# Tuning the transverse strain of Sc2Al2InN5 (I4/mmm) by strain along [001] under uniaxial stress

We seek the strain along [001] under uniaxial stress at which Sc2Al2InN5 (I4/mmm) has a transverse strain of −0.21 %, to within 0.05 %. The transverse strain is calculated with MACE-MPA-0+D3(BJ) using MACE. Consider only -2, -1, +1 and +2 %, since runs at any other setting are not possible here.

The first run, at −1 %, gives 0.25 %. With the value too high, the next setting is chosen on the side indicated by the fact that a crystal that is stretched in one direction usually shrinks across it. This is +1 %, and the result is −0.24 %. This lies within the tolerance, and the search ends.